The question here is which of 9 crystals that contain ruthenium has a density of states near the Fermi level of 0.35 states/eV per atom, within 0.03 states/eV per atom. The density of states near the Fermi level is calculated with PBEsol in SIESTA, one candidate at a time. The mean atomic mass of each candidate is already known and is listed below.

| candidate | structure | mean atomic mass (u) |
|---|---|---|
| TaRuCN | P3m1 | 77.01 |
| Sr2RuSnO6 | I4/m | 49.10 |
| CoNiRuSi6 | P3m1 | 43.02 |
| FeRu2Si | Heusler | 71.52 |
| Fe7Ru | Im-3m | 61.50 |
| ZnRu2Ge | P4/mmm | 85.04 |
| Co2RhRu | Cmmm | 80.46 |
| AlRuBi2O6 | P4/mmm | 64.20 |
| MnCoPtRu | P4mm | 102.51 |

For crystals that contain ruthenium, earlier results suggest that the mean atomic mass and the density of states near the Fermi level mostly rise together: a higher mean atomic mass tends to mean a higher density of states near the Fermi level. I chose the candidates with this in mind.

Starting with Sr2RuSnO6, the result was 0.48 states/eV per atom. The value is too high, so the next choice was CoNiRuSi6, whose mean atomic mass is lower at 43.02 u. It came out at 0.36 states/eV per atom. Since that is close enough to 0.35 states/eV per atom, this crystal is the one the search was meant to find, and the search ends after two runs.